We seek, among 12 crystals that contain indium, a crystal whose band gap is 1.2 eV, to within 0.1 eV. Candidates are calculated one after another with LDA in FLEUR. A separate relaxation with PBEsol supplied the crystal structures. We know the mean atomic mass of all candidates beforehand. It is given in the table.

| candidate | mean atomic mass (u) |
|---|---|
| InAlN2 (P4/mmm) | 42 |
| GaInAsP (R3m) | 73 |
| In2AsP (R-3m) | 84 |
| InAuPdGe (P3m1) | 123 |
| ScAl2InN4 (P3m1) | 34 |
| YAl2InN4 (P2/m) | 39 |
| ZnAlInO4 (R3m) | 39 |
| Ga2InN3 (P-3m1) | 49 |
| In3Ag2 (P-3m1) | 112 |
| GaInN2 (Cm) | 53 |
| AlGa2InP4 (Amm2) | 51 |
| AlInO2 (R-3m) | 43 |

Among crystals that contain indium, a higher mean atomic mass has in earlier results mostly gone together with a smaller band gap. The search draws on this tendency.

We begin with AlGa2InP4, which gives 1.0 eV. Too low a result points to a crystal with a lower mean atomic mass. The choice is InAlN2, with 42 u. It yields 1.2 eV. The result falls within the tolerance around the target. This crystal is therefore the one looked for, found after two runs.